### Selecting from crystals that contain niobium by their densities of states near the Fermi level

Among 16 crystals that contain niobium, we look for one whose density of states near the Fermi level comes to 1.049 states/eV per atom, allowing 0.050 states/eV per atom. The density of states near the Fermi level is obtained with PBE+SOC in FLEUR, candidate by candidate. The structures used here are those obtained from a preceding relaxation with PBEsol. As a guide, the known mean atomic mass of each candidate is collected in the table that follows.

```json
[
  {"candidate": "NbN", "structure": "WC type", "mean atomic mass (u)": 53},
  {"candidate": "Nb3W", "structure": "P2/m", "mean atomic mass (u)": 116},
  {"candidate": "NbAl", "structure": "P-3m1", "mean atomic mass (u)": 60},
  {"candidate": "NbAl3", "structure": "I4/mmm", "mean atomic mass (u)": 43},
  {"candidate": "HfNbCN", "structure": "P4/mmm", "mean atomic mass (u)": 74},
  {"candidate": "HfNbC2", "structure": "R-3m", "mean atomic mass (u)": 74},
  {"candidate": "TaNb2C3", "structure": "P-3m1", "mean atomic mass (u)": 67},
  {"candidate": "NbMo2", "structure": "I4/mmm", "mean atomic mass (u)": 95},
  {"candidate": "TaNb3", "structure": "P4/mmm", "mean atomic mass (u)": 115},
  {"candidate": "Nb2Mo3", "structure": "R-3m", "mean atomic mass (u)": 95},
  {"candidate": "TaNbC2", "structure": "P-3m1", "mean atomic mass (u)": 74},
  {"candidate": "NbRe2", "structure": "I4/mmm", "mean atomic mass (u)": 155},
  {"candidate": "NbPtSi2", "structure": "Pmmm", "mean atomic mass (u)": 86},
  {"candidate": "NbW2", "structure": "I4/mmm", "mean atomic mass (u)": 154},
  {"candidate": "TiNb2", "structure": "CdI2 type", "mean atomic mass (u)": 78},
  {"candidate": "NbC", "structure": "rock salt", "mean atomic mass (u)": 52}
]
```

Previous results for crystals that contain niobium indicate that a higher mean atomic mass mostly comes with a higher density of states near the Fermi level. Candidates are chosen with this in mind.

A first calculation, for Nb2Mo3, yields a density of states near the Fermi level of 0.576 states/eV per atom. The result lies below the target. The next candidate therefore has a higher mean atomic mass, namely Nb3W at 116 u, and gives 1.046 states/eV per atom. The crystal sought is therefore this one, found within the tolerance of the target after two runs.